Question: at which pressure does the lattice parameter c of Si7Ge4C3 (Imm2) reach 35.289 Å, within 0.040 Å? We answer it with calculations using PBEsol in VASP. The available settings are 0, 2.5, 5 and 10 GPa. There are no runs at any other setting.

We start at 0 GPa. That gives 35.507 Å. We know that pressure usually shortens the lattice parameters. With the current value too high, that points to 5 GPa, and the run there gives 35.090 Å. A linear estimate from the last two runs gives about 2.6 GPa. The closest available setting is 2.5 GPa, and it gives 35.290 Å. That meets the target of 35.289 Å within the tolerance, which ends the search.